Which of the crystals of three elements has the wanted density

The target was a density of 6.6 g/cm³, within 0.1 g/cm³, and the candidates were 9 crystals of three elements. I calculated them one at a time with PBE in VASP.

Here is the mean atomic mass for each candidate, which was known beforehand.

```
candidate          mean atomic mass (u)
MgZn3S4 (P3m1)                     43.6
CuAg2Sn (P-6m2)                    99.5
AlIn5N6 (P31m)                     57.1
NiIrSi4 (C2/m)                     60.5
Sn3P2N2 (Pm)                       63.7
Li2LaPb (Heusler)                  90.0
Cu2SeS3 (Pm)                       50.4
MnAl3O6 (R3)                       23.2
SrZrO3 (P4/mbm)                    45.4
```

Among crystals of three elements, earlier results showed mean atomic mass and density mostly rising together: a higher mean atomic mass usually meant a higher density. This guided the choice. First I calculated MgZn3S4. Its density was 3.5 g/cm³. The result fell short, so the next pick was CuAg2Sn, which has a higher mean atomic mass (99.5 u). That gave 8.8 g/cm³. That was too high, so I took a crystal with a lower mean atomic mass next: Sn3P2N2, with a mean atomic mass of 63.7 u. It gave 5.1 g/cm³. Too low, so I moved to a higher mean atomic mass and tried Li2LaPb, whose mean atomic mass is 90.0 u. The result was 6.6 g/cm³. That matched the target of 6.6 g/cm³ within the tolerance, which made this crystal the answer.